Among 12 films that contain lithium, which has an electron affinity of 2.53 eV? We accept a deviation of 0.08 eV. The electron affinity comes from PBEsol calculations in ABINIT, one candidate at a time.

The band gap of every candidate is known from earlier calculations. The table lists them.

| candidate | crystal structure | film | band gap (eV) |
|---|---|---|---|
| LiNbO3(11-20) | R3c | 5.1 Å | 3.6 |
| LiF(001) | rock salt | 16.0 Å | 7.0 |
| LiAlS2(11-20) | P3m1 | 11.3 Å | 2.4 |
| LiGaO2(001) | P4_12_12 | 9.6 Å | 2.7 |
| LiAgSe(100) | P2_1 | 8.2 Å | 1.6 |
| Li2Se(111) | antifluorite | 3.4 Å | 3.1 |
| Li4PCl(11-20) | R-3m | 10.5 Å | 1.2 |
| Li2Te(111) | antifluorite | 7.4 Å | 3.0 |
| Li3ICl2(100) | I4/mmm | 7.8 Å | 3.2 |
| LiAlO2(001) | P4_12_12 | 9.4 Å | 3.8 |
| LiVF4(110) | I4_1/a | 6.9 Å | 0.7 |
| LiSi2N3(110) | Cmc2_1 | 4.6 Å | 3.3 |

In films that contain lithium, a larger band gap tends to come with a smaller electron affinity. Earlier results show this, and it steers the next pick.

Starting with LiGaO2(001), we obtain 3.69 eV.

The value is too high. Next comes LiAlO2(001), whose band gap is larger, at 3.8 eV. It gives 2.56 eV.

That matches the target of 2.53 eV. The search ends here.